Calculations with PBEsol in VASP serve to determine the pressure at which GeSb2Se4 (I-4m2) reaches a volume per atom of 25.012 Å³, within 0.100 Å³. Calculations can be carried out only at the following settings: 0, 1.5, 3, 4.5 and 6 GPa.

At 0 GPa, the first run gives 25.398 Å³. Physically, pressure lowers the volume per atom. The value so far being too high, the next run uses 1.5 GPa and produces 24.784 Å³. No setting meets the tolerance. The target of 25.012 Å³ lies between the results for 0 GPa and 1.5 GPa, which are neighbouring settings, but neither result is close enough. The closest is 1.5 GPa, with 24.784 Å³. A straight line between the two results reaches the target at about 0.9 GPa.